# A target longitudinal speed of sound among crystals that contain tellurium

We search 15 crystals that contain tellurium for a longitudinal speed of sound of 3.547 km/s, within 0.040 km/s, calculating one candidate after another with LDA as implemented in SIESTA. The candidates and their known mean atomic mass are as follows.

```
candidate,structure,mean atomic mass (u)
GaInAg2Te4,I-4,113.84
Pb3Te2Se,P-3m1,159.30
CdAg2GeTe4,I-42m,113.90
ZnHgTeSe,P3m1,118.14
InTe,NiAs type,121.21
PdTe,NiAs type,117.01
PtTe2,Pa-3,150.09
Sb2Te3,R-3m,125.26
SnPb2TeSe2,I4/mmm,136.44
Zn5Hg2TeS6,R3m,74.86
ZnTe,wurtzite,96.49
Mg3CdTe2SeS,Pmm2,68.94
CaSn3Te4,Pm-3m,113.33
GaAgTe2,I-42d,108.20
Mg2TeS,Cm,52.07
```

The choice is guided by earlier results for crystals that contain tellurium: those whose mean atomic mass is higher mostly have a longitudinal speed of sound that is lower. Our first calculation, for SnPb2TeSe2, yields 3.489 km/s. The last result is too low, which points to a crystal with a lower mean atomic mass. For InTe, with 121.21 u, we get 3.482 km/s. Against the rule of thumb, the result for InTe moved away from the target, so the mean atomic mass is clearly not all that counts. The search continues. Since the result is below the target, the next candidate should have a lower mean atomic mass. We pick CdAg2GeTe4 (113.90 u), which gives 3.359 km/s. This moves away from the target despite the rule of thumb, a reminder that the mean atomic mass is only a rough guide. We continue with CdAg2GeTe4 set aside. With the result below the target, we try ZnTe, whose mean atomic mass of 96.49 u is lower. Its result is 3.687 km/s. From a linear estimate based on the last two results, the target lies at a mean atomic mass of about 103.92 u. Among those left, GaAgTe2 is nearest (108.20 u) and gives 3.671 km/s. With the result above the target, we try GaInAg2Te4, whose mean atomic mass of 113.84 u is higher. Its result is 3.551 km/s. This is the crystal we were looking for, so the search stops here.